Picking a crystal with a set density from crystals that contain selenium

The question is which of 11 crystals that contain selenium has a density of 4.222 g/cm³, within 0.070 g/cm³. To answer it, the density is calculated with r2SCAN in VASP, one candidate after the other.

Already available for all candidates is the mean atomic mass, shown in the table.

\begin{tabular}{lr}
\hline
candidate & mean atomic mass (u) \\
\hline
MgPbSeS (P3m1) & 85.6 \\
MgCdSe2 (P3m1) & 73.7 \\
AlCd2AgSe4 (Pmm2) & 84.4 \\
MgZnSe2 (P3m1) & 61.9 \\
Ga2In2Te3Se (Fmm2) & 103.9 \\
Zn3Te2Se (P3m1) & 88.4 \\
Pb4Te3Se (P4/mmm) & 161.3 \\
Sn4TeSeS6 (C2) & 72.8 \\
LiScSe2 (I4\_1/amd) & 52.5 \\
MgHgTeSe (R3m) & 107.9 \\
In4HgSb4Se (Cm) & 122.6 \\
\hline
\end{tabular}

The choice here is guided by earlier results for crystals that contain selenium: a higher mean atomic mass mostly comes with a higher density.

The search begins with Pb4Te3Se. Its density is 7.973 g/cm³. Since the value is too high, we turn to MgZnSe2, with a lower mean atomic mass of 61.9 u. The result is 4.196 g/cm³. This crystal meets the target within the tolerance, which ends the search after two runs.